This search looks for the pressure that gives MoS2 (R3m) a band gap of 0.46 eV, with a tolerance of 0.02 eV. All runs use WC in GPAW. Before these calculations, all structures had been relaxed with PBE+D3(BJ). Runs are available only at 0, 2, 4 and 6 GPa.

The run at 6 GPa comes first and gives 0.35 eV.

Run one, at the end of the available range, fell short of the target. This left settings on a single side only. The next choice was 2 GPa, with a result of 0.56 eV.

A linear estimate from the last two results puts the target near 3.9 GPa. The closest setting is 4 GPa, which gives 0.45 eV.

This lies within the tolerance of the target, so the search ends.

Below, each run appears in the order in which it was made.

| pressure (GPa) | band gap (eV) |
|---|---|
| 6 | 0.35 |
| 2 | 0.56 |
| 4 | 0.45 |